### Searching among crystals that contain silicon for a wanted density

There are 12 crystals that contain silicon to choose from. The target is a density of 10.53 g/cm³, with a tolerance of 0.30 g/cm³. The candidates are calculated one after another with PET-OMat-S in UPET. For all candidates, the mean atomic mass is already available. The following table lists it.

```
candidate      structure  mean atomic mass (u)
NiPtSiGe            P4mm                  88.6
TiTaSi3Ge             C2                  64.3
Ti2V2Si3Ge          Fmm2                  44.3
CoRu3Si3Ge            Pm                  64.9
VMo2Si2N5            R3m                  36.9
Zr5Si3          P6_3/mcm                  67.5
Ti2Si3C5             R3m                  24.0
ZrNi2PdSi4            Pm                  53.4
SiC4                R-3m                  15.2
CoNi3Si4              R3                  43.4
PdRu4Si            P-6m2                  89.8
Ti3CoPt2Si2Ge       Amm2                  80.2
```

Among crystals that contain silicon, a higher mean atomic mass mostly goes with a higher density. This is known from earlier results. It helps us choose the next candidate.

The first candidate is Ti2V2Si3Ge. Its density comes out as 5.10 g/cm³.

This result is too low. So the next candidate should have a higher mean atomic mass. I chose PdRu4Si, with a mean atomic mass of 89.8 u. It gives 10.67 g/cm³.

The result lies within the tolerance. This crystal is the answer, found after two runs.